For RuO2 (rutile) we seek the biaxial strain in the (001) plane that brings its density to 6.96 g/cm³, allowing a tolerance of 0.02 g/cm³. The calculations are run with PBEsol in Quantum ESPRESSO 7.5. Only the settings -2.4, -1.2, 0, +1.2 and +2.4 % can be computed. Intermediate values are not available.

The first run, at 0 %, gives 7.16 g/cm³.

It is known that stretching a crystal usually lowers its density. With the present result too high, that points us towards +2.4 %, and the calculation there gives 6.96 g/cm³.

This lies within the tolerance, so we are finished after two runs.